Screening crystals of space group R3m for a given maximum zone-centre phonon frequency without LO shift

Target: maximum zone-centre phonon frequency without LO shift = 380.7 cm⁻¹ ± 30.0 cm⁻¹. Candidates: 13 crystals of space group R3m. Method: r2SCAN+rVV10 in VASP, one candidate per run.

The mean nearest-neighbour distance of each candidate is known from earlier calculations and is listed below.

| candidate | mean nearest-neighbour distance (Å) |
|---|---|
| GaInTe2 | 2.6853 |
| BN | 1.4446 |
| ScBiTeSe2 | 2.8371 |
| BiAsTe2S | 2.8820 |
| MgHgS2 | 2.4921 |
| InSbTe2S | 2.8940 |
| SnTe | 3.0746 |
| ScSbTeSe2 | 2.8058 |
| MoSeS | 2.4485 |
| ScAsTeSe2 | 2.7287 |
| GeTe | 2.8203 |
| ScInAsCl | 2.6223 |
| SiSnC2 | 1.8225 |

In earlier results for crystals of space group R3m, the maximum zone-centre phonon frequency without LO shift mostly falls as the mean nearest-neighbour distance rises: a larger mean nearest-neighbour distance goes with a lower maximum zone-centre phonon frequency without LO shift. The candidates are chosen accordingly. Run 1: GeTe, 149.8 cm⁻¹. Since the value lies below the target, MgHgS2 is chosen for its smaller mean nearest-neighbour distance of 2.4921 Å. It yields 365.2 cm⁻¹. With this result the crystal matches the target of 380.7 cm⁻¹ within the tolerance, and the search stops.